**Selection among crystals that contain sulfur by density**

Which of 9 crystals that contain sulfur has a density of 6.14 g/cm³ within 0.09 g/cm³? Candidates are calculated one at a time with PBE in CP2K 2026.2.

The candidates and their known mean atomic mass values are as follows.

| candidate | structure | mean atomic mass (u) |
|---|---|---|
| WSO6 | P4mm | 39.0 |
| ZrS | rock salt | 61.6 |
| Ag2As2Te3S3 | Cm | 84.5 |
| Ag3SeS2 | P4/mmm | 77.8 |
| CdHgSeS | Pmm2 | 106.0 |
| NaBiS2 | P4/mmm | 74.0 |
| Hg5Se3S2 | I-4m2 | 130.4 |
| Cd3Se2S | I-4m2 | 87.9 |
| CuInS2 | P-4m2 | 60.6 |

For crystals that contain sulfur, earlier results show that those with a higher mean atomic mass mostly have a higher density. The next candidate is chosen on this basis. Starting with Ag2As2Te3S3, the calculated density is 4.48 g/cm³. To raise the value, a crystal with a higher mean atomic mass is taken: Hg5Se3S2, at 130.4 u. Its result is 7.39 g/cm³. By a linear estimate from the last two results, the target lies at a mean atomic mass near 110.7 u. CdHgSeS, at 106.0 u, is the closest remaining candidate and gives 6.16 g/cm³. This crystal meets the target of 6.14 g/cm³ within tolerance. The search ends after three runs.